At which strain along [001] under uniaxial stress does the volume per atom of ZrHfSi2O8 (I-4m2) attain 11.202 Å³, within a tolerance of 0.006 Å³? This question is addressed by PBE calculations in Quantum ESPRESSO. The set of settings at which runs were possible comprises 0, +1, +2 and +3 % and no others.

The first run, at 0 %, gives 11.124 Å³. The value obtained so far is too low. Since stretching a crystal usually gives it more volume, the next run used +1 %, which gave 11.163 Å³.

A straight line through the last two runs reaches the target at approximately +2.0 %. The nearest available setting, +2 %, gives 11.203 Å³. The result agrees with the target of 11.202 Å³ within the tolerance, which concludes the search.